Finding the pressure that gives Pt (fcc) the wanted mean nearest-neighbour distance

Here the target is a mean nearest-neighbour distance of 2.7900 Å for Pt (fcc), within 0.0020 Å, and the quantity we vary is the pressure. Calculations are done with r2SCAN in VASP. Keep in mind that calculations are available only at 0, 5, 10 and 15 GPa, so the answer has to be one of these settings.

The first run, at 5 GPa, gives 2.7725 Å.

So far the result is too low. Recall that pressure usually brings the atoms closer together. Following that, we try 0 GPa next and obtain 2.7887 Å. This meets the target of 2.7900 Å within the tolerance, so no further runs are needed.